The aim here is a density of 3.59 g/cm³ for TiSiC2 (P6_3mc), accurate to 0.01 g/cm³, and the setting to vary is the biaxial strain in the (0001) plane. All runs use PBE in Quantum ESPRESSO 7.5. The calculations are limited to a fixed set of settings, namely -3, -2, -1 and 0 %, and no values in between are available.

Starting at 0 %, we find 3.51 g/cm³. The value so far is too low. Since stretching a crystal usually lowers its density, the next setting should lie on the side this indicates, and so we take -1 %, which gives 3.55 g/cm³. A linear estimate from the last two runs puts the target at roughly -2.0 %. The nearest setting is -2 %, which gives 3.60 g/cm³. This is within the tolerance, and the search is complete after three runs.